Calculations with PET-MAD-S 1.6 in UPET were used to establish at which biaxial strain in the (0001) plane the density of Zr2Hf3N5 (R-3m) comes to 10.791 g/cm³, with a tolerance of 0.020 g/cm³. Calculations are available only at -2, -1, 0, +1 and +2 %.

The search was started at 0 %, where a value of 11.044 g/cm³ was obtained.

It is known that stretching a crystal usually lowers its density. Because the current value is too high, +2 % was chosen next, and it yielded 10.803 g/cm³. With this result inside the tolerance, the search was concluded after two runs.